**Selecting one of the crystals of three elements by its Young's modulus**

A Young's modulus of 575.28 GPa, within 20.00 GPa, is sought among 11 crystals of three elements. Candidates are calculated one after another with AM05 in VASP 6.6.1. Earlier calculations provide the mean nearest-neighbour distance of all candidates. They are collected in the table below.

```
candidate     structure  mean nearest-neighbour distance (Å)
HfNbC2           P4/mmm                                2.250
AlGa2As3          I-4m2                                2.458
AlAgTe2            P3m1                                2.734
B3PN2              Imm2                                1.640
Zn3Te2Se           P3m1                                2.540
TiPN3              Amm2                                1.699
TaMo3C4           Pm-3m                                2.175
LiPd2Ge         Heusler                                2.594
TaVC2            P4/mmm                                2.146
Mg2SeS            P-4m2                                2.495
ThNiSn     half-Heusler                                2.812
```

Among crystals of three elements, a larger mean nearest-neighbour distance mostly goes with a lower Young's modulus, according to earlier results. The search made use of this.

The first candidate is AlGa2As3. Its Young's modulus is 105.27 GPa.

This lies below the target. A smaller mean nearest-neighbour distance is needed. B3PN2 has 1.640 Å and gives 578.78 GPa.

This crystal is the one sought. The search needed two runs in total.